At what pressure is the lattice parameter c of Si3Ge (R3m) equal to 19.075 Å, within 0.006 Å? PBE calculations in GPAW 26.7.0 give the answer. Runs are possible only at the following settings: 0, 0.5, 1 and 1.5 GPa.

First run: 1 GPa, result 19.116 Å. So far the result is too high. Because pressure usually shortens the lattice parameters, the search moves to 1.5 GPa, which gives 19.079 Å. This meets the target of 19.075 Å within the tolerance, and the search ends after two runs.